## Screening crystals that contain tin by bulk modulus: a guide for beginners

The task is to pick out, from 12 crystals that contain tin, one that has a bulk modulus of 204.2 GPa within 5.0 GPa. We calculate the bulk modulus for a single candidate at a time with PBE, run in the unnamed code. The table below lists the volume per atom of all candidates, taken from calculations done earlier.

```
candidate    structure  volume per atom (Å³)
Li6WSnS8         P-42m                  28.1
Si5Ge2SnC4        P3m1                  14.7
SiGe3Sn2N8        R-3m                  11.0
Si6Ge2SnC3          Cm                  16.9
Ni2AuSn          Pm-3m                  15.0
YSn3        Cu3Au type                  26.4
CuAuSn2          P-3m1                  21.5
Ni2AuSn         P4/mmm                  15.0
ZrHfSn2O8         Pmmm                  12.8
AgPtSn2          P-3m1                  22.5
Si4GeSnC2           Pm                  17.0
Si2GeSnC2         P3m1                  15.8
```

To choose among the candidates, we rely on earlier results for crystals that contain tin. In those, a larger volume per atom has mostly been accompanied by a lower bulk modulus.

The first candidate is ZrHfSn2O8, and the calculation gives a bulk modulus of 185.7 GPa.

The result is too low. Following our rule, we turn to SiGe3Sn2N8, which has a smaller volume per atom of 11.0 Å³, and obtain 201.4 GPa.

This crystal therefore meets the target of 204.2 GPa within the tolerance, and the search stops after two runs.